The target is a density of 2.68 g/cm³ for Si9GeC2 (P3m1), within 0.01 g/cm³. To find the biaxial strain in the (0001) plane that gives it, runs with PBE in GPAW were made. For this search, the permitted settings are 0, +0.75, +1.5 and +2.25 % and no others.

At 0 %, the first run gives 2.75 g/cm³. Because stretching a crystal usually lowers its density, a value that is too high calls for a move toward +0.75 %. The run there gives 2.71 g/cm³. Drawing a straight line through the last two results puts the target near +1.31 %, so the next run is at +1.5 %. It gives 2.68 g/cm³. With this, the search is complete after three runs.